## Biaxial strain in the (100) plane as a control parameter for the mean nearest-neighbour distance of Na5NiSO2 (P4/mmm)

For Na5NiSO2 (P4/mmm), the biaxial strain in the (100) plane required to bring the mean nearest-neighbour distance to 2.1964 Å, within 0.0020 Å, was established by a series of PBEsol calculations with VASP. The available settings are restricted to -2, -1, 0, +1 and +2 %.

A first run at 0 % gave 2.1871 Å. The value obtained so far was too low. Since stretching a crystal usually moves its atoms apart, the search moved to +2 %, which gave 2.2069 Å. A linear estimate based on the last two results places the target near +0.9 %. The closest available setting is +1 %, at which 2.1970 Å was obtained. With this value, the target is reproduced within the tolerance, and the search was terminated.